### A screen of crystals that contain gallium for a chosen density

This search asks which of 11 crystals that contain gallium reaches a density of 6.5 g/cm³, within 0.2 g/cm³. The density is computed for a single candidate at each step, with PBEsol in VASP. The candidates and their mean atomic mass, which is known in advance, are as follows.

```
candidate         mean atomic mass (u)
Ga2AsN (Pmc2_1)                   57.1
ScGaIn2P4 (P3m1)                  58.5
Al4GaTl3 (R-3m)                   98.8
MgGa2Te2Se2 (C2)                  82.4
MgGaB2C2 (Pmm2)                   23.3
GaAuBi2 (P4/mmm)                 171.2
GaBiAsP (P3m1)                    96.1
GaInSbAs (I-4m2)                  95.3
GaAlSb2 (Pmn2_1)                  85.1
YGa4InN6 (P3m1)                   47.2
Mg10GaAs (Amm2)                   32.3
```

Earlier results give us a hint for crystals that contain gallium. Those whose mean atomic mass is higher mostly have a density that is higher, so we pick candidates with that in mind.

Our first calculation is for GaAlSb2, and it gives a density of 4.9 g/cm³. The value falls short, so we look for a higher mean atomic mass. Al4GaTl3 has 98.8 u and gives 7.6 g/cm³. A linear estimate from the last two results points to a mean atomic mass near 93.2 u. Among those left, GaInSbAs is closest with 95.3 u, and its result is 5.6 g/cm³. Too low. We move to GaBiAsP, whose mean atomic mass is higher at 96.1 u, and get 5.9 g/cm³. This search ends without a hit. The guiding rule, together with the four runs made, suggests a mean atomic mass somewhere from 96.1 u to 98.8 u, yet every candidate left to try sits outside that range. The nearest value came from GaBiAsP, at 5.9 g/cm³.